Step by step: matching a target band gap among crystals that contain nitrogen

Which of these 10 crystals that contain nitrogen has a band gap of 1.22 eV, to within 0.10 eV? To find out, we calculate the band gap for one candidate at a time, using HSE06@PBE in GPAW. These calculations did not relax the structures themselves. The structures had already been relaxed with PBEsol. For each candidate, the mean atomic mass is already available. The table below lists it.

```
candidate     structure  mean atomic mass (u)
Zr2Si2GeSnN8         Pm                 38.72
HfSi2N4              Cc                 41.53
AlN             WC type                 20.49
SiGe2Sn3N8           C2                 45.82
NaGeNO           Pca2_1                 31.41
CdCN2              R-3m                 38.11
SrCaBrN            P2/m                 55.40
TaGaPb2N4          P4mm                 90.14
Al3BN4               Pm                 18.47
CsReN2F2           C2/c                 64.19
```

Earlier results for crystals that contain nitrogen show that those with a higher mean atomic mass mostly have a smaller band gap. We can use this to guide our choice among the candidates.

1. We start with Al3BN4, whose band gap comes out as 5.25 eV.
2. Since the value exceeds the target, the next candidate should have a higher mean atomic mass. The calculation for TaGaPb2N4, whose mean atomic mass is 90.14 u, gives 1.12 eV.

This falls within the tolerance, so the search is complete after two runs, and this crystal is our answer.